Which pressure gives KLaZr2O6 (I-42m) a volume per atom of 13.758 Å³, within 0.020 Å³? Runs with PBE in CP2K 2026.2 settle it. You can run the calculation at 0, 1.5, 3 and 4.5 GPa, but at no other setting.

Starting point: 0 GPa, giving 14.143 Å³. So far the result is too high, and pressure lowers the volume per atom. The search therefore moves to 1.5 GPa and obtains 14.009 Å³.

From a straight line through the last two points, the target lies at about 4.3 GPa. At 4.5 GPa, the nearest available setting, the run gives 13.761 Å³. That meets the target 13.758 Å³ within the tolerance. Search complete after three runs.